Aim: the strain along [001] under uniaxial stress that brings the mean nearest-neighbour distance of HfPtSi (Pnma) to 2.5033 Å, within 0.0030 Å. Method: PET-OMat-S+D3(BJ) in UPET. My calculations are restricted to the settings -3, -1.5, 0, +1.5 and +3 %, so I cannot evaluate any value in between.

I start at -1.5 %. The result is 2.5221 Å. So far the value is too high. It is known that stretching a crystal usually moves its atoms apart. I therefore choose -3 % as the next setting and obtain 2.5016 Å. With this the target is met, and I close the search after two runs. Interpolated between the runs, the value of exactly 2.5033 Å lies at about -2.88 %.